## Tuning the volume per atom of CaGaAgSb2 (P3m1) by biaxial strain in the (10-10) plane

At which biaxial strain in the (10-10) plane does the volume per atom of CaGaAgSb2 (P3m1) reach 26.243 Å³, within 0.020 Å³? Calculations with PBEsol in VASP 6.6.1 answer this. Values are available at -1, -0.5, 0, +0.5 and +1 %. Other settings have no entries.

The search begins at 0 %, with a result of 26.127 Å³. Because stretching a crystal usually gives it more volume, a value that is too low calls for a move to +0.5 %. The run with +0.5 % gives 26.234 Å³. The result is within the tolerance, so no further run is needed.